**GaSb (zinc blende): solving for the share of Sb replaced by As at a wanted volume per atom**

Target: volume per atom of GaSb (zinc blende) equal to 25.541 Å³ within 0.300 Å³, varying share of Sb replaced by As. Method PBEsol, code GPAW. There are no runs outside 0, 25, 50, 75 and 100 %, so intermediate settings cannot be checked.

A first run at 75 % yields 24.380 Å³. Below the target, and one run cannot tell which way to move. At 50 %: 25.748 Å³. That is within the tolerance of the target, so the search stops here after two runs. The exact value 25.541 Å³ lies at about 53.8 %, by interpolation between runs.